At which biaxial strain in the (0001) plane does the in-plane stress of NiPd (R-3m) reach -2.3 GPa, within 0.4 GPa? I answer this with CHGNet 0.3.0 calculations in the chgnet package. I can only run the calculations at -1.5, -0.75, +0.75 and +1.5 %, so the answer must be picked from these settings.

I begin with +0.75 %, which yields 2.1 GPa.

The value so far is too high. Since more stretching needs more tensile stress, I know which side to search on, and I try -1.5 % next. It gives -4.5 GPa.

According to a linear estimate from the last two runs, about -0.75 % should hit the target. The nearest available choice is -0.75 %. It yields -2.3 GPa.

The result lies within the tolerance, so I am done after three runs.

Here are all of these runs in one table, in the order I carried them out.

| strain (%) | in-plane stress (GPa) |
|---|---|
| 0.75 | 2.1 |
| -1.5 | -4.5 |
| -0.75 | -2.3 |